### Tuning the lattice parameter c of ZrMn4Al8 (I4/mmm) by pressure

Goal: a lattice parameter c of 4.869 Å for ZrMn4Al8 (I4/mmm), within 0.004 Å, by choice of pressure. The runs are done with PET-OMat-S in UPET 0.3.1. Only the settings 0, 2, 4, 6 and 8 GPa are available for runs.

A first run at 4 GPa returns 4.845 Å. The value so far is too low. Since pressure usually shortens the lattice parameters, the next run uses 0 GPa. It gives 4.894 Å.

A straight line through the last two points hits the target at about 2.0 GPa. At 2 GPa, the closest available, we obtain 4.866 Å. The value is close enough to the target, so the search ends after three runs.

The table gives each of these runs in the order in which they were carried out.

```
pressure (GPa)  c (Å)
4               4.845
0               4.894
2               4.866
```